## Biaxial strain in the (10-10) plane needed to reach a target minimum optical phonon frequency in PtIr (R-3m)

For PtIr (R-3m), the question is which biaxial strain in the (10-10) plane gives a minimum optical phonon frequency of 94.5 cm⁻¹, within 1.0 cm⁻¹. Calculations with MACE-MPA-0, run in MACE, are used to answer it. Calculations are available only at the following settings: -1.5, 0, +1.5 and +3 %.

Run one is made at 0 %. It gives 88.3 cm⁻¹. This is too low, and with only one run it is not yet clear which way to go. A second run is therefore made at −1.5 %, giving 94.0 cm⁻¹. That result is close enough to the target of 94.5 cm⁻¹, and no further runs are needed.